In this example, the question is at which share of Zn replaced by Cd the volume per atom of ZnO (rock salt) reaches 12.855 Å³, within 0.100 Å³. To answer it, we run calculations with vdW-DF3-opt2 in Quantum ESPRESSO. Before you choose, check which settings are available. The calculations exist only for 0, 25, 50, 75 and 100 %.

At 0 %, the first run comes out at 9.888 Å³. The first run already used a setting at the end of the range, and its value came out too low. That leaves only the settings on one side of it, so the next run uses 25 %. It gives 10.908 Å³. From the last two runs, a linear estimate puts the target at roughly 73 %. We take 75 %, the nearest available setting, and obtain 12.578 Å³. The direction was right, yet the step was too small. Going on to 100 % gives 13.284 Å³. The search ends without a match. The target of 12.855 Å³ lies between the results for 75 % and 100 %, which are neighbouring settings, but neither result is within the tolerance. The closer one is 75 %, with 12.578 Å³. A straight line between the two results reaches the target at about 85 %.